Which of 10 crystals of space group Cmc2_1 that contain tin has a formation energy of -0.13 eV/atom within 0.03 eV/atom? To answer this, candidates were calculated one after another using PBE as implemented in VASP.

The volume per atom of each candidate, as known from earlier calculations, is listed in the table below.

```
candidate	volume per atom (Å³)
Dy2FeRh2Sn5	21.2
Y2CoRh2Sn5	20.9
Li4SnS3O	17.6
Si5Sn	24.1
Tb2GaFe3Sn4	20.2
Tm2Mn3Sn5	21.7
GeSn3C2	20.2
Ho2GaCo3Sn4	19.0
GeSnTe4	33.2
CoPd3Sn2Bi2	20.1
```

Earlier results for crystals of space group Cmc2_1 that contain tin show that those with a larger volume per atom mostly have a higher formation energy, and this trend was used to guide the choice of candidates.

The first candidate is Si5Sn, for which the formation energy comes out at 0.19 eV/atom. This is too high, so a crystal with a smaller volume per atom was chosen next: Dy2FeRh2Sn5, with a volume per atom of 21.2 Å³. It gives -0.53 eV/atom. A linear estimate from the two most recent results places the target near a volume per atom of 22.8 Å³. The nearest remaining candidate is Tm2Mn3Sn5, with 21.7 Å³, which yields -0.17 eV/atom. Although the rule guiding the search, combined with the results of three runs, indicates that the desired crystal should have a volume per atom of between 21.7 Å³ and 24.1 Å³, none of the candidates still to be tried lies in that range, and the search therefore ends here. The value closest to the target of -0.13 eV/atom was -0.17 eV/atom, for Tm2Mn3Sn5.